This part of the data set asks which of 9 films that contain selenium has an ionisation energy of 5.562 eV, within 0.010 eV. The ionisation energy is calculated for one candidate at a time with PBE+D3(BJ) in VASP 6.6.1. The geometries were not relaxed with the method used for the values here, but with PBE.

The table below lists the band gap of each candidate, taken from earlier calculations.

```
candidate         crystal structure    film  band gap (eV)
SnSeS(110)                     Imma  10.8 Å          0.554
AlAgSeS(010)                     Cc   4.2 Å          2.718
ZnHgSeS(11-20)                 P3m1   8.3 Å          1.344
CdSe(110)               zinc blende  11.0 Å          1.204
HgSe(110)               zinc blende   8.9 Å          0.587
ZnIn2Se4(101)                 I-42m  10.5 Å          1.026
InAgSe2(110)                  I-42d   4.4 Å          1.812
Zn3TeSeS(010)                    Cm   4.1 Å          2.532
ZnHg2SeS2(11-20)               P3m1  10.4 Å          0.784
```

Within films that contain selenium, previous results show a link between the two properties: a larger band gap mostly means a higher ionisation energy. The next candidate is chosen with this in mind. First, InAgSe2(110) is calculated. Its ionisation energy is 5.857 eV. Too high, so the next choice is ZnHg2SeS2(11-20), whose band gap is smaller (0.784 eV). The result is 5.559 eV. It matches the target of 5.562 eV, so the search ends here.